Tuning the band gap of TiSiC2 (P6_3mc) by biaxial strain in the (0001) plane

Using VASP with PBE, we searched for the biaxial strain in the (0001) plane that brought the band gap of TiSiC2 (P6_3mc) to 0.77 eV, within a tolerance of 0.01 eV. Only the settings -2, -1, 0, +1 and +2 % were available for the calculations.

At 0 %, the initial run resulted in 1.02 eV. As the value lay above the target and its dependence on the setting was not yet known, a second point at -1 % was calculated. It gave 0.90 eV. A straight line through the last two runs reached the target at about -2.1 %. The nearest available setting, -2 %, gave 0.77 eV. This met the target of 0.77 eV within the tolerance, completing the search after three runs.